## Finding the biaxial strain in the (001) plane that gives Li3Sb (Fm-3m) the wanted minimum direct gap

The task was to determine the biaxial strain in the (001) plane that brings the minimum direct gap of Li3Sb (Fm-3m) to 3.041 eV within 0.006 eV. I used r2SCAN in VASP 6.6.1 for this. Runs are possible only at the following settings: -0.8, 0, +0.8 and +1.6 %.

The starting point was 0 %, where the result was 3.166 eV. Since the value was too high and the direction was not yet known, I made a second run at +1.6 %, obtaining 3.044 eV. With this result the target is met within the tolerance, after two runs.